Searching crystals that contain gallium for a crystal of given minimum direct gap

Out of 12 crystals that contain gallium, which has a minimum direct gap of 2.6 eV, within 0.2 eV? I computed candidates one after another with r2SCAN in the unnamed plane-wave code.

Each candidate's volume per atom, from earlier calculations:

```
candidate,volume per atom (Å³)
GaCd2CuS4 (I-42m),21.80
GaInO3 (R-3),11.13
Ga4P3N (P-4m2),17.71
ScAlGa2O6 (R3),9.80
Ga2O3 (R3m),10.19
AlGaBP3 (P3m1),17.49
LuGaO3 (R3),11.88
Al2Ga2Sb3As (R3m),27.49
YSc2Ga2N5 (Imm2),11.41
AlGaIn2N4 (I-4),13.01
GaInAg2S4 (I-4),23.04
AlGaO3 (R3c),9.04
```

For crystals that contain gallium, previous calculations show volume per atom and minimum direct gap mostly moving in opposite directions: a larger volume per atom, a smaller minimum direct gap. The choice follows from that. First candidate ScAlGa2O6, result 4.9 eV. Too high. A larger volume per atom should help, so AlGaBP3 (17.49 Å³) comes next and yields 1.4 eV. By a linear estimate the target needs a volume per atom of about 14.85 Å³. I ran AlGaIn2N4 (13.01 Å³), the nearest remaining, and got 1.3 eV. The result of AlGaIn2N4 moved away from the target, so the volume per atom is only part of the picture. As the value fell short of the target, Ga2O3, whose volume per atom is smaller at 10.19 Å³, was calculated next and gave 2.7 eV. Ga2O3 meets the target with 2.7 eV, against 2.6 eV, after four runs.